## Crystals that contain vanadium: screening for a target formation energy

This report follows a search among 14 crystals that contain vanadium. The target is a formation energy of -1.319 eV/atom within 0.040 eV/atom, and we calculate each candidate with r2SCAN+D3(BJ) in the unnamed code.

Earlier calculations provide the mean nearest-neighbour distance of each candidate, listed below.

```
candidate,mean nearest-neighbour distance (Å)
V3GeS8 (Immm),2.319
VSi2 (P6_422),2.459
HfV3N4 (I4/mmm),2.076
TiV (Cmmm),2.670
VGeS4 (I4_1md),2.281
V2S5 (C2/c),2.136
VPtSe3S (P3m1),2.468
V2O5 (C2/c),1.689
NbV2C3 (P-3m1),2.110
VSi2 (P6_222),2.459
V2Al (I4/mmm),2.549
VWMo2S8 (Imm2),2.378
Ti3VSi4 (Pmmm),2.557
V2W2Te3S5 (Cm),2.442
```

Earlier results for crystals that contain vanadium show that those with a larger mean nearest-neighbour distance mostly have a higher formation energy, and this guides the choice.

We start with TiV, which gives 0.141 eV/atom. To bring the value down, we take NbV2C3, a crystal with a smaller mean nearest-neighbour distance of 2.110 Å. The result is -0.586 eV/atom. We are above the target and move to a smaller mean nearest-neighbour distance: V2O5, at 1.689 Å, yields -2.430 eV/atom. The result is too low, so we move to a crystal with a larger mean nearest-neighbour distance: HfV3N4, with 2.076 Å. It gives -1.331 eV/atom. This is the crystal in question, and the search ends after four runs.